Calculations with PBEsol in the unnamed plane-wave code were used to find the share of As replaced by Sb at which Al3Ga4InAs8 (Pm) has a lattice parameter c of 14.3720 Å, within 0.0600 Å. The accessible settings are restricted to 0, 12.5, 50, 75 and 100 %.

At 12.5 %, the first calculation gave 13.5735 Å. The result fell short of the target. A second run at 0 % was needed to see which way to move, and it gave 13.4227 Å. From the last two runs, a linear estimate puts the target at about 79 %. The run at the nearest setting, 75 %, yielded 14.2189 Å. The last two runs define a straight line that meets the target at roughly 89 %. The nearest setting we could use was 100 %, and it gave 14.5007 Å. No available setting meets the tolerance. The results for 75 % and 100 %, two adjacent settings, lie on either side of 14.3720 Å. The better of these is 100 %, giving 14.5007 Å. Interpolating linearly between them, the target would be reached at about 89 %.